Task: determine the pressure for which the volume per atom of MgGaAgPt (F-43m) equals 15.70 Å³ to within 0.05 Å³, using PET-OMAD-S calculations in UPET. Calculations can only be run at the following settings: 0, 2, 4 and 8 GPa.

At 0 GPa the result is 15.84 Å³. The current result is too high. Given that pressure lowers the volume per atom, 2 GPa is the sensible next choice, and it yields 15.59 Å³. No setting meets the tolerance. The neighbouring settings 0 GPa and 2 GPa give results either side of the target of 15.70 Å³, but neither lies close enough. The nearer is 2 GPa, with 15.59 Å³, and a straight line between the two results reaches 15.70 Å³ at about 1.1 GPa.